We search 13 crystals that contain nickel for one with a density of states near the Fermi level of 0.882 states/eV per atom. A deviation of up to 0.030 states/eV per atom is accepted. Each candidate is calculated in turn with PBEsol in GPAW 26.7.0. The table below gives the volume per atom for each candidate. These values come from earlier calculations.

```
candidate,volume per atom (Å³)
Cd3Ni4Ge3 (P2/m),15.2
Ba2NiPtS6 (P3m1),21.7
NiIrGe (P4/nmm),13.1
MnFe2Ni3 (P4/mmm),10.7
MnCoNiPd (Pmm2),12.2
Al4CoNi2Rh (Pmmm),12.1
ZrGaNi (P-62m),15.3
ZrGaNi2 (Heusler),13.7
Ni2AsP (P-6m2),13.0
TaNi6W (P-6m2),11.7
In2Ni3Ag3Sb2 (Pmm2),18.7
NiPd2IrGe2 (P-4m2),14.3
NiPdSi (P-62m),12.4
```

Earlier results for crystals that contain nickel help here. In them, volume per atom and density of states near the Fermi level mostly move in opposite directions. The choice of candidate follows from this.

MnFe2Ni3 is the first candidate. It gives a density of states near the Fermi level of 1.016 states/eV per atom.

The value lies above the target. So the next candidate should have a larger volume per atom. We take MnCoNiPd, whose volume per atom is 12.2 Å³. The result is 0.890 states/eV per atom.

The value meets the target of 0.882 states/eV per atom. The search ends with this crystal.